# Searching films that contain aluminium for a target electron affinity

Using PBE in SIESTA 5.4.2, we calculate the electron affinity of 11 films that contain aluminium one at a time until we find one that reaches 4.7 eV within 0.1 eV. The geometries entering these calculations come from a prior relaxation with r2SCAN. Before starting, we list the band gap of each candidate, which is known from earlier calculations.

| candidate | crystal structure | film | band gap (eV) |
|---|---|---|---|
| AlGa2Sb2As(11-20) | P3m1 | 8.5 Å | 0.9 |
| AlGaIn4As6(010) | Cm | 6.3 Å | 0.6 |
| AlAs(110) | zinc blende | 6.0 Å | 0.4 |
| Al2AsP(110) | Pmn2_1 | 10.2 Å | 1.7 |
| AlIn2SbAs2(010) | Imm2 | 8.6 Å | 0.8 |
| Al4GaSb4As(010) | Cm | 4.3 Å | 1.6 |
| AlInP2(11-20) | R3m | 6.0 Å | 0.7 |
| ScAlO3(11-20) | R-3 | 10.0 Å | 3.5 |
| LaScAl2O6(100) | Imm2 | 8.0 Å | 3.1 |
| AlBN2(010) | Cm | 4.0 Å | 1.0 |
| AlGaO3(010) | Cc | 8.4 Å | 3.1 |

Earlier results for films that contain aluminium show that those with a larger band gap mostly have a smaller electron affinity, and this guides our choice among the candidates.

Beginning with ScAlO3(11-20), we find an electron affinity of 2.7 eV.

Since the value is too low, the search turns to a smaller band gap, choosing AlAs(110) (0.4 eV). It gives 4.9 eV.

The straight line through the two most recent results reaches the target at a band gap of about 0.7 eV. Choosing the nearest remaining crystal, AlInP2(11-20) with 0.7 eV, we find 4.7 eV.

This crystal thus meets the target of 4.7 eV within the tolerance, and the search is complete after three runs.